# Minimum direct gap of NaHf2BiO6 (P4/mmm) as a function of pressure

The pressure at which NaHf2BiO6 (P4/mmm) attains a minimum direct gap of 4.900 eV, within 0.010 eV, is sought through calculations with PBE0@PBE in GPAW. Structures had previously been relaxed with r2SCAN. Results are available solely for 0, 5, 10 and 20 GPa.

Initially, at 10 GPa, the value is 4.950 eV. To learn which way lowers the value, which is too high, a second run at 5 GPa follows, with 4.894 eV. This meets the target within the tolerance and concludes the search.